Aim of this experiment: find the strain along [111] under uniaxial stress that brings the volume per atom of AlAs (zinc blende) to 23.205 Å³ (tolerance 0.020 Å³). Method: PBEsol, as implemented in Quantum ESPRESSO. In this protocol, the allowed settings are fixed to 0, +0.75, +1.5 and +2.25 %. Intermediate settings cannot be run.

We start at 0 % and obtain 22.900 Å³. Known from physics: stretching a crystal usually gives it more volume. With the current value too low, the search moves to +0.75 % and obtains 23.000 Å³. From a linear estimate through the two most recent runs, the target should lie at about +2.29 %. The next run is at +2.25 %, the nearest available setting, and gives 23.203 Å³. That is close enough to the target, and no further run is needed.

For reference, all runs are collected in the following table in the order they were carried out.

```
strain (%)	volume per atom (Å³)
0	22.900
0.75	23.000
2.25	23.203
```